Crystals that contain antimony screened for a target effective electron mass

Task: among 15 crystals that contain antimony, find one with an effective electron mass of 0.37 mₑ ± 0.01 mₑ. Candidates are calculated one by one with rev-vdW-DF2 in CP2K 2026.2. The table below lists the band gap for each candidate, as obtained in earlier calculations.

```
candidate       structure  band gap (eV)
Al2Ga2SbAs3         P-4m2          0.495
Al3SbAs2             Imm2          1.174
B3Sb2As              Imm2          0.787
CaMg2Sb2            P-3m1          0.905
Al7Sb3As4             R3m          0.523
BaLiSb              P-6m2          0.608
Al3InSbP3            Pmm2          0.919
Ag2PbSbI             P3m1          0.433
GeBiSbTe4             R3m          0.408
CaSb2O6             P-31m          2.122
GeBi3SbS7            P3m1          0.485
SrMg2Sb2            P-3m1          1.021
Al3In2Sb5            Imm2          0.340
GeBi3SbTe7           P3m1          0.363
ScPtSb       half-Heusler          0.617
```

Previous results show that, for crystals that contain antimony, the band gaps and effective electron masses mostly rise together: a larger band gap goes with a larger effective electron mass. The choice was made accordingly.

Starting with Ag2PbSbI, an effective electron mass of 0.23 mₑ is obtained.

Since the result is too low, SrMg2Sb2 follows, its band gap being larger at 1.021 eV. It gives 0.25 mₑ.

The value falls short of the target. A larger band gap is chosen, that of Al3SbAs2 (1.174 eV), giving 0.34 mₑ.

Below target, hence a candidate with a larger band gap: CaSb2O6 (band gap 2.122 eV) gives 0.37 mₑ.

This result meets the target of 0.37 mₑ, so the crystal sought has been found, after four runs.